**Screening films with (10-10) faces for a target value of surface energy**

We seek, among 11 films with (10-10) faces, a crystal with a surface energy of 2.019 J/m² to within 0.100 J/m². Each candidate is calculated in turn with PBE, using VASP. Previous calculations have already established the mean nearest-neighbour distance of the candidates, and these values are listed here.

| candidate | crystal structure | film | mean nearest-neighbour distance (Å) |
|---|---|---|---|
| ZrTaB2(10-10) | R-3m | 3.9 Å | 2.18 |
| ScInO3(10-10) | P6_3/mmc | 6.0 Å | 2.07 |
| VMoN2(10-10) | P-3m1 | 4.9 Å | 2.03 |
| YSc2N3(10-10) | P-3m1 | 8.5 Å | 2.11 |
| Zr2TiN3(10-10) | P-3m1 | 11.0 Å | 2.12 |
| ZnSe(10-10) | wurtzite | 10.5 Å | 2.43 |
| InCd3(10-10) | R-3m | 5.8 Å | 2.92 |
| ZrN(10-10) | NiAs type | 5.5 Å | 2.21 |
| CuAuSb2(10-10) | P-3m1 | 11.3 Å | 2.68 |
| MgCd2Se3(10-10) | P6_3mc | 7.5 Å | 2.58 |
| HfMoP(10-10) | P-62m | 6.0 Å | 2.56 |

Earlier results for films with (10-10) faces show that those with a larger mean nearest-neighbour distance mostly have a lower surface energy. This guides the choice among the candidates. A first calculation, for ScInO3(10-10), gives 0.934 J/m². The value is below the target, and the next candidate is therefore VMoN2(10-10), whose mean nearest-neighbour distance of 2.03 Å is smaller. Its result is 1.958 J/m². This meets the target 2.019 J/m² within the tolerance, and the search among the crystals concludes after two runs.